At which strain along [100] under uniaxial stress does Ti4CN (I-4m2) have a density of 4.924 g/cm³? A deviation of up to 0.005 g/cm³ is accepted. The search uses LDA calculations run in CP2K 2026.2. The set of accessible settings is limited to -2, -1, 0, +1 and +2 %.

Run 1: 0 %. Result: 4.865 g/cm³. The current value is too low. It is known that stretching a crystal usually lowers its density. The next setting is chosen on that basis. The run uses -1 %. It gives 4.893 g/cm³. Drawing a straight line through the last two runs puts the target at about -2.1 %. The run is made at -2 %, as close as possible. It gives 4.921 g/cm³. With 4.921 g/cm³, the run at -2 % matches the target of 4.924 g/cm³. No further runs are needed.